### Finding the share of Si replaced by Sn at which SiGe (zinc blende) reaches a chosen lattice parameter a

Our question concerns SiGe (zinc blende): for which share of Si replaced by Sn is its lattice parameter a equal to 6.20 Å, within a tolerance of 0.03 Å? We answer it by calculation, using VASP with PBE. Only the settings 0, 25, 50, 75 and 100 % are available for the calculations.

A first calculation is made at 75 %. The result is 6.05 Å. We are below the target, and from one result we cannot yet tell the direction. We therefore calculate at 50 % as well, with the result 5.90 Å. We moved in the wrong direction, so the next setting is 100 %, on the other side. There we find 6.21 Å. With this result the target is met within the tolerance. In total the search required three runs. Interpolating between the calculated points, we expect exactly 6.20 Å at about 98.4 %.